# Tuning the change in volume per atom of NiPtAsI (P3m1) by pressure

To find the pressure at which NiPtAsI (P3m1) had a change in volume per atom of −2.751 %, within 0.300 %, a series of PBE calculations was run in VASP. The calculations were restricted to the settings 2, 4, 6 and 8 GPa, and no other values were accessible.

The first value obtained, at 4 GPa, was −4.785 %. Too low a value had been obtained, and with only one run the direction was unclear. At 6 GPa, the second run gave −6.692 %.

A straight line through the last two runs reached the target at about 1.9 GPa. The nearest available setting was 2 GPa, which gave −2.605 %. This was within the tolerance, and the search ended there.